Which biaxial strain in the (0001) plane gives TaVSe4 (P-6m2) an in-plane stress of 1.7 GPa, within 0.3 GPa? We answer this with PBE+D3(BJ) calculations in GPAW. Runs are available at -1.6, -0.8, +0.8 and +1.6 % and at no other setting, so the answer must be one of these.

A first calculation at −1.6 % gives −3.4 GPa.

So far the result is too low. We know that more stretching needs more tensile stress. This points us to +0.8 %, and the run there gives 1.6 GPa.

With this value inside the tolerance, the search is complete after two runs.